At which biaxial strain in the (0001) plane does the density of InCuO2 (P6_3/mmc) reach 6.23 g/cm³, within 0.02 g/cm³? Calculations with MACE-MPA-0 in MACE answer this. The available settings are -3.6, -2.4, -1.2 and 0 %, and no other values can be run.

The first run, at 0 %, gives 6.07 g/cm³. It is known that stretching a crystal usually lowers its density. Since the value so far is too low, this points the search toward -2.4 %, and that setting gives 6.28 g/cm³.

Since the target falls between the values found at -2.4 % and 0 %, we try -1.2 %, which lies between them, and obtain 6.17 g/cm³. The closest result is the one for -2.4 %, at 6.28 g/cm³, but it is still outside the tolerance. The target of 6.23 g/cm³ lies between the results for the neighbouring settings -2.4 % and -1.2 %, and a straight line between those two results reaches it at about -1.9 %.